### Finding the biaxial strain in the (0001) plane that gives Al5Co2 (P6_3/mmc) the wanted in-plane stress

The task here is to find the biaxial strain in the (0001) plane at which Al5Co2 (P6_3/mmc) has an in-plane stress of -2.62 GPa, allowing 0.30 GPa either way. The calculations use EAM in LAMMPS. The settings at which I am able to carry out runs are -3, -1.5, +1.5 and +3 %.

I start with a run at +1.5 % and obtain 1.27 GPa.

My result is too high at this point. Since more stretching needs more tensile stress, the next setting should be -3 %. It gives -2.54 GPa. That is close enough to the target of -2.62 GPa, and I stop after two runs.